# Tuning the minimum direct gap of GeC (P6_3/mmc) by number of layers

Goal: find the number of layers that brings the minimum direct gap of GeC (P6_3/mmc) to 2.0 eV, give or take 0.1 eV. Method: rev-vdW-DF2, code: Quantum ESPRESSO. Calculations can be done at 1, 2, 3 and 5 layers, and at no other setting.

We start at 5 layers and get 0.6 eV. The first run sat at one end of the available range and came out too low, so only settings on one side remain. The next run uses 3 layers and gives 0.8 eV.

Going further in the same direction, we run at 1 layer and obtain 2.0 eV. The result lies within the tolerance, and we stop the search at this point.